## AlBN2 (P3m1) and thickness of a film with (11-20) faces: a step-by-step search for a wanted band gap

Suppose we want the band gap of AlBN2 (P3m1) to be 2.42 eV, within 0.05 eV. At which thickness of a film with (11-20) faces does this happen? We find out through calculations with LDA, run in VASP. The structures used here were not relaxed with the same method but had been relaxed beforehand with PBEsol. Only 4.3, 5.7, 7.1 and 8.6 Å are available as settings for the runs, and any answer must be chosen from among them.

The first run is made at 8.6 Å and gives a value of 2.66 eV.

Since the first run sat at the edge of the available settings and its value was too high, all remaining candidates lie on one side. Of these, 5.7 Å comes next, and it gives 2.25 eV.

Since the results at 5.7 Å and 8.6 Å fall on either side of the target, we try 7.1 Å, a setting between the two, and get 2.41 eV.

That result is close enough to the target, 2.42 eV, and the search ends after three runs.